### A crystal with a target band gap among sheets that contain tin

Here 16 sheets that contain tin are screened for a band gap of 1.84 eV, within 0.20 eV. The band gap of each candidate is computed separately with r2SCAN+D3(BJ) in VASP. Earlier calculations provide the mean nearest-neighbour distance of the candidates. The following table summarises them.

| candidate | form | mean nearest-neighbour distance (Å) |
|---|---|---|
| GeSnBi4Se8 | 2 layers | 2.817 |
| HfSn2Se5S | single layer | 2.652 |
| TaSn3Se8 | 2 layers | 2.627 |
| ZrSnS4 | 2 layers | 2.554 |
| SnF4 | 2 layers | 1.950 |
| HfSnSe4 | 3 layers | 2.676 |
| HfSn2SeS5 | single layer | 2.563 |
| CdSnS2 | 3 layers | 2.541 |
| TiSnTe2Se2 | single layer | 2.666 |
| SnPbI6 | 2 layers | 2.930 |
| Sn4TeSe4S3 | 2 layers | 2.658 |
| TiSn2Se6 | single layer | 2.635 |
| GeSn2S6 | single layer | 2.457 |
| GeSnSe4 | 2 layers | 2.599 |
| PtSn2S6 | 2 layers | 2.464 |
| BaSnF4 | single layer | 2.323 |

Within sheets that contain tin, earlier results show a trend. Those whose mean nearest-neighbour distance is larger mostly have a band gap that is smaller. This trend guides which candidate is taken next.

Beginning with GeSnBi4Se8, the calculated band gap is 0.00 eV. A result that is too low calls for a smaller mean nearest-neighbour distance. The candidate CdSnS2 has 2.541 Å. It yields 0.37 eV. Since the result is too low, GeSn2S6 is chosen next for its smaller mean nearest-neighbour distance of 2.457 Å. It yields 1.65 eV. The result meets the target of 1.84 eV within the tolerance. This crystal is the one sought, and the search ends after three runs.